**On the biaxial strain in the (001) plane at which GaInO3 (C2/m) attains a prescribed minimum direct gap**

At what biaxial strain in the (001) plane does the minimum direct gap of GaInO3 (C2/m) come to 1.41 eV, within a tolerance of 0.02 eV? This is settled by calculations at the PBEsol level in VASP. Calculations are, however, available only at -0.8, 0, +0.8 and +1.6 %, so the answer must be drawn from these settings alone.

We begin at 0 %, which gives 1.64 eV.

The result lies above the target, but one run cannot indicate the direction to move. A second run at +1.6 % gives 1.41 eV. The target of 1.41 eV is thereby met to within the tolerance, and the search stops here.